Goal: among 10 crystals of two elements, a crystal with an elastic constant C11 of 297.55 GPa (within 10.00 GPa). Each candidate was run singly with PET-MAD-S 1.6 in UPET 0.3.1. The table below records the mean nearest-neighbour distance of the candidates, taken from earlier calculations.

| candidate | structure | mean nearest-neighbour distance (Å) |
|---|---|---|
| Al3W2 | I4/mmm | 2.671 |
| AlMo3 | P4/mmm | 2.703 |
| ZnTe | rock salt | 2.866 |
| ZnCu | CsCl type | 2.527 |
| Li7Mg | Im-3m | 3.016 |
| CdAu | CsCl type | 2.903 |
| In2O3 | R-3c | 2.129 |
| InN | rock salt | 2.326 |
| LiPb | P4/mmm | 3.070 |
| AlP | NiAs type | 2.522 |

Guide for the choice: in earlier results for crystals of two elements, those with a larger mean nearest-neighbour distance mostly had a lower elastic constant C11.

The search began with CdAu. Result: 103.07 GPa. To bring the value up toward the target, a smaller mean nearest-neighbour distance was tried: InN, at 2.326 Å, which gave 286.60 GPa. Too low, so a crystal with a smaller mean nearest-neighbour distance was taken next: In2O3 (mean nearest-neighbour distance 2.129 Å). It gave 293.90 GPa. The value fell within the tolerance, so the search ended with this crystal.